# Searching crystals of space group P2_1/c for a crystal with a given minimum direct gap

Which of 14 crystals of space group P2_1/c has a minimum direct gap of 3.39 eV, within 0.10 eV? We calculate the minimum direct gap one candidate at a time with PBEsol in GPAW. Earlier calculations give the mean nearest-neighbour distance for each candidate, as the table lists.

| candidate | mean nearest-neighbour distance (Å) |
|---|---|
| CuP2 | 2.215 |
| CoAs2 | 2.314 |
| BiSbO4 | 1.987 |
| BiAsO4 | 1.820 |
| Sn2Sb2O7 | 1.942 |
| Sn2P2O7 | 1.646 |
| CsInTe3 | 2.988 |
| RuAsS | 2.327 |
| CaMgO4 | 1.713 |
| IrAs2 | 2.439 |
| SnSiO4 | 1.826 |
| TaNO | 2.024 |
| RhAs2 | 2.437 |
| CuTe2I | 2.544 |

Among crystals of space group P2_1/c, a larger mean nearest-neighbour distance mostly goes with a smaller minimum direct gap, according to earlier results. The search uses this to pick candidates.

We start with CsInTe3, which gives 1.09 eV. The result is too low, so we move to a crystal with a smaller mean nearest-neighbour distance: CuP2, with 2.215 Å. It gives 0.80 eV. For CuP2, the value moves the wrong way despite its mean nearest-neighbour distance. So mean nearest-neighbour distance is not the only factor, and the search continues. We are below the target and move to a smaller mean nearest-neighbour distance: CaMgO4, at 1.713 Å, yields 3.57 eV. By linear estimate from the last two results, the target lies near a mean nearest-neighbour distance of 1.746 Å. The closest remaining candidate, BiAsO4 at 1.820 Å, gives 3.37 eV. The result identifies this crystal as the one sought, which completes the search.